Target: a minimum direct gap of 1.52 eV (tolerance 0.01 eV) for Zn2CdS3 (P3m1), adjusted through the strain along [1-100] under uniaxial stress. Method: RPBE, VASP 6.6.1. Structural relaxation was carried out beforehand with r2SCAN. Calculations are available only at -3.6, -2.4, -1.2 and 0 %.

At 0 %, the first calculation yields 1.62 eV. A value that is too high at the very end of the range leaves only the settings on one side to be tried, and the search accordingly moved to -1.2 %, where the result was 1.58 eV. The previous change moved the value toward the target without reaching it. Continuing in the same direction, the run at -2.4 % gives 1.54 eV. Moving on in the same direction to -3.6 % gives 1.49 eV. Neither -3.6 % nor -2.4 %, which are neighbouring settings, gives a result within the tolerance of the target, although the target of 1.52 eV lies between their results. The closer of the two is -2.4 %, at 1.54 eV. The target would be reached at about -2.9 % on a straight line between them.